Search over biaxial strain in the (010) plane for the target volume per atom of TiO2 (Pbcn)

Runs with vdW-DF-cx in SIESTA determine at which biaxial strain in the (010) plane the volume per atom of TiO2 (Pbcn) equals 10.21 Å³, within 0.03 Å³. The search is limited to the settings -3, -1.5, 0, +1.5 and +3 %.

We start at -1.5 % and obtain 10.06 Å³. Because stretching a crystal usually gives it more volume, a result that is too low points to 0 % as the next setting. That run gives 10.21 Å³. The target of 10.21 Å³ is met within the tolerance, so no further run is needed.